## Screening of crystals of space group P3_121 for a target maximum zone-centre phonon frequency without LO shift

A search is made among 8 crystals of space group P3_121 for a maximum zone-centre phonon frequency without LO shift of 940 cm⁻¹, within 40 cm⁻¹. One candidate at a time is calculated, with LDA in VASP 6.6.1.

Earlier calculations give the following values of volume per atom for the candidates.

| candidate | volume per atom (Å³) |
|---|---|
| SnO2 | 14.67 |
| GaPO4 | 12.31 |
| SiO2 | 12.32 |
| AlPO4 | 12.51 |
| BPO4 | 9.36 |
| TiO2 | 19.28 |
| Se | 23.03 |
| Te | 31.41 |

The choice was guided by earlier results for crystals of space group P3_121: where the volume per atom is larger, the maximum zone-centre phonon frequency without LO shift is mostly lower.

The search starts with BPO4, for which a maximum zone-centre phonon frequency without LO shift of 1276 cm⁻¹ is obtained. Since the last value exceeds the target, a candidate with a larger volume per atom is chosen. AlPO4 (12.51 Å³) gives 1207 cm⁻¹. A straight line through the last two points meets the target at a volume per atom of about 24.70 Å³. Se is taken as nearest, at 23.03 Å³, and gives 198 cm⁻¹. The last two results, joined by a straight line, point to a volume per atom of about 15.29 Å³. Nearest among those left is SnO2 (14.67 Å³), which gives 740 cm⁻¹. Between 12.51 Å³ and 14.67 Å³ is where the volume per atom of the wanted crystal is expected to lie, according to the results obtained and the rule followed. No untried candidate is found there, so the search is ended without a match. Of the crystals computed, SnO2 came closest, at 740 cm⁻¹. In total, four runs were made.